Which of the crystals that contain antimony has the wanted volume per atom

The task is to find which of 13 crystals that contain antimony has a volume per atom of 28.3 Å³, within 0.7 Å³. We calculate the volume per atom for one candidate at a time with PBEsol in Quantum ESPRESSO.

We already know the mean atomic mass of all candidates. Here it is:

| candidate | structure | mean atomic mass (u) |
|---|---|---|
| AlGa5SbP5 | P3m1 | 54 |
| Tl2BiSbS4 | C2/m | 108 |
| B6Sb3AsP2 | P31m | 47 |
| GaIn3Sb4 | P-43m | 113 |
| AlSbP2F2 | P2/m | 41 |
| AlGa3Sb3P | Pm | 79 |
| Al8SbAs2P5 | R3m | 40 |
| CaZnSbF | P4/nmm | 62 |
| Ga3InSb3As | P3m1 | 96 |
| BiSbO4 | Cmmm | 66 |
| In4Sb3As | P-43m | 112 |
| Ag3Sb | Cu3Au type | 111 |
| Cs3Sb2Cl9 | P321 | 69 |

Among crystals that contain antimony, a higher mean atomic mass mostly goes with a larger volume per atom, according to earlier results. That helps us decide which candidate to try.

1. We start with GaIn3Sb4, which gives 33.0 Å³.
2. That is too high, so we move to a crystal with a lower mean atomic mass: Ga3InSb3As, at 96 u. It gives 28.4 Å³.

We found it: Ga3InSb3As comes out at 28.4 Å³, within tolerance, after two runs.